## Adjusting pressure to reach a set lattice parameter c for GaInSb2 (P3m1)

The pressure is sought at which GaInSb2 (P3m1) has a lattice parameter c of 7.448 Å (tolerance 0.005 Å). Runs are done with PBE in GPAW. Only 0, 0.5, 1 and 2 GPa are available as settings for the runs.

Run 1 at 2 GPa: 7.361 Å. The result so far is too low, and pressure usually shortens the lattice parameters. On that basis the search continues with 0.5 GPa, which returns 7.433 Å. Fitting a straight line to the last two results puts the target near 0.19 GPa. A run at 0 GPa, the nearest available setting, yields 7.460 Å. Outcome: no setting found. The results for the neighbouring settings 0 GPa and 0.5 GPa enclose the target, 7.448 Å, but each lies outside the tolerance. Of the two, 0 GPa comes closest with 7.460 Å, and interpolating linearly gives the target at roughly 0.22 GPa.